**Using the strain along [010] under uniaxial stress to bring the volume per atom of CoNi2Si6 (Immm) to a wanted value**

Suppose we need CoNi2Si6 (Immm) with a volume per atom of 12.730 Å³, within 0.010 Å³. Which strain along [010] under uniaxial stress achieves this? Calculations with PET-MAD-S 1.6 in UPET 0.3.1 will tell. Calculations are available only at the following settings: -2, -1, 0, +1 and +2 %.

A first calculation at -2 % returns 12.587 Å³. The value so far is too low. Because stretching a crystal usually gives it more volume, the next setting should lie on the side this indicates, so we try -1 %. It gives 12.635 Å³. From a linear estimate based on the last two results, the target lies near +1.0 %. At +1 %, the closest setting, the result is 12.736 Å³. With this result inside the tolerance, the search ends after three runs.